Which of the 11 films that contain molybdenum has a density of states near the Fermi level of 2.0 states/eV per atom, within 0.1 states/eV per atom? We calculate the density of states near the Fermi level of one candidate after another with PBEsol in GPAW.

Earlier calculations provide the mean nearest-neighbour distance for each of the candidates, which we collect in the table below.

| candidate | crystal structure | film | mean nearest-neighbour distance (Å) |
|---|---|---|---|
| TaNb3Mo2(11-20) | P-3m1 | 4.6 Å | 2.62 |
| Ti3MoN2(100) | Imm2 | 8.3 Å | 2.01 |
| WMo2(001) | I4/mmm | 4.7 Å | 2.66 |
| MoB(001) | Cmcm | 6.1 Å | 2.02 |
| OsMo(11-20) | WC type | 6.9 Å | 2.58 |
| TiMoSi(001) | – | 7 Å, Mo at the surface | 2.55 |
| TiMo2Si6(001) | C222 | 6.5 Å | 2.51 |
| HfNb2MoC4(010) | C2/m | 6.3 Å | 2.09 |
| MoSiC2(11-20) | R3m | 7.7 Å | 1.89 |
| Mo2C(010) | Pbcn | 9.0 Å | 2.07 |
| MoAs2(100) | C2/m | 4.0 Å | 2.53 |

Within films that contain molybdenum, those with a larger mean nearest-neighbour distance have in earlier results mostly shown a higher density of states near the Fermi level, so the mean nearest-neighbour distance serves as a guide when choosing among the candidates. We start with TiMo2Si6(001) and obtain a density of states near the Fermi level of 0.6 states/eV per atom. The value is too low. A larger mean nearest-neighbour distance should help, so we take WMo2(001), whose mean nearest-neighbour distance is 2.66 Å, and obtain 2.0 states/eV per atom. The search is thus finished after two runs, since this crystal is the one we set out to find.